**Finding a crystal with a set density among crystals that contain sulfur**

The question is which of 11 crystals that contain sulfur has a density of 5.21 g/cm³, within 0.10 g/cm³. I answer it by calculating the candidates one after another with PBEsol in VASP. Here is the mean atomic mass of every candidate, known in advance.

| candidate | structure | mean atomic mass (u) |
|---|---|---|
| HfSnSO2 | P4/mmm | 72 |
| Cd10TeSe8S | Cm | 96 |
| TaNbW2S7O | Cm | 73 |
| Zn3PbS4 | R3m | 66 |
| Mg3Zn3CdHg5S12 | P31m | 74 |
| GaS | Pnnm | 51 |
| BiSbS4 | P-6m2 | 76 |
| Cu4HgSe2S3 | Cm | 71 |
| ZnSn3S4 | Pm-3m | 69 |
| Hf9W4S | P6_3/mmc | 170 |
| HfTiS4 | I4_1/amd | 59 |

Earlier results for crystals that contain sulfur indicate that the density tends to be higher when the mean atomic mass is higher, so I chose candidates with this in mind. The first calculation, for BiSbS4, gives 5.66 g/cm³. Above target, so the next candidate is HfSnSO2, with a lower mean atomic mass of 72 u. It gives 7.12 g/cm³. For HfSnSO2 the value moved the wrong way, contrary to what the rule of thumb suggests. So the mean atomic mass does not decide everything, and I carry on. Since the result is too high, I moved to GaS, whose mean atomic mass is lower at 51 u. The result is 4.22 g/cm³. From a linear estimate over the last two runs, the mean atomic mass should be about 58 u. The closest remaining candidate is HfTiS4 at 59 u, which gives 4.55 g/cm³. Since the result is too low, I moved to ZnSn3S4, whose mean atomic mass is higher at 69 u. The result is 5.23 g/cm³. This is the crystal I was looking for, so the search ends after five runs.